At what strain along [100] under uniaxial stress is the volume per atom of LaYAl2O6 (I-42m) equal to 10.37 Å³, within 0.01 Å³? PBEsol calculations in the unnamed plane-wave code give the answer. The search is limited to -1.6, -0.8, 0, +0.8 and +1.6 %, as runs at other settings are not possible.

The first run, at −1.6 %, gives 10.33 Å³. 0 % comes next, because stretching a crystal usually gives it more volume and the value so far is too low. It gives 10.42 Å³. A linear estimate from the last two runs puts the target near −0.89 %. The closest setting, −0.8 %, gives 10.37 Å³. The result lies within the tolerance, so no further run is needed.